At which biaxial strain in the (0001) plane does the density of KBrO3 (R3m) reach 3.210 g/cm³, within 0.005 g/cm³? This is answered by calculations with r2SCAN in GPAW. Within this protocol, a run can be made at each of 0, +1.2, +2.4 and +3.6 %, and at no setting outside this list.

Run 1 is made at 0 %. It gives 3.274 g/cm³.
Because stretching a crystal usually lowers its density, a result that is too high tells us which side to search next. The protocol takes +1.2 % and obtains 3.241 g/cm³.
From the last two results a linear estimate of +2.3 % follows. The nearest available setting to this is +2.4 %, which gives 3.213 g/cm³.
With this the target of 3.210 g/cm³ is met within the tolerance, and the search is complete.